For Mo2Se3S (P3m1), the minimum direct gap depends on biaxial strain in the (0001) plane. Which value gives 1.080 eV, within 0.020 eV? MS2 calculations in GPAW decide. The structures were relaxed beforehand with PBE+D3(BJ), a different method. We may pick from -1.5, -0.75, 0, +0.75 and +1.5 %. No other setting can be run.

First try: 0 %. This gives 1.166 eV.

Above target. To learn which way to move, a second run is made at +0.75 %. It gives 1.083 eV.

Close enough. The target of 1.080 eV is reached, and the search ends after two runs.